I went looking among 12 crystals that contain calcium for one with a minimum direct gap of 4.3 eV (tolerance 0.2 eV), running VASP 6.6.1 with PBE on one candidate after another. Here is the formation energy for each candidate, taken from earlier calculations:

| candidate | structure | formation energy (eV/atom) |
|---|---|---|
| Ca2TiSnO6 | Amm2 | -2.6119 |
| NaCaLaCl6 | P312 | -2.2732 |
| KCa4AsO3 | P-6m2 | -1.9356 |
| Ca2Mg4Bi3Sb | Cm | -0.5921 |
| BaCaHfTiO6 | F-43m | -3.1911 |
| CaZnRh4O8 | F-43m | -1.1662 |
| CsCaCl3 | cubic perovskite | -2.3147 |
| Ba3CaNb2O9 | P6_3/mmc | -2.9852 |
| BaCaH4 | Pmn2_1 | -0.4727 |
| Ca3PbF8 | Pm-3m | -3.5298 |
| Ba2CaMoO6 | Fm-3m | -2.7221 |
| Ca6SiGeO2 | Imm2 | -1.5245 |

The choice was guided by earlier results on crystals that contain calcium: those with a higher formation energy mostly have a smaller minimum direct gap.

I began with CsCaCl3 and found a minimum direct gap of 5.6 eV. Too high. Next I took Ca6SiGeO2, whose formation energy is higher (-1.5245 eV/atom), and got 0.2 eV. Joining the last two results with a straight line, I expected the target at a formation energy of roughly -2.1245 eV/atom. So I took NaCaLaCl6 (-2.2732 eV/atom) and got 4.4 eV. So this one fits, and I did not need to look further.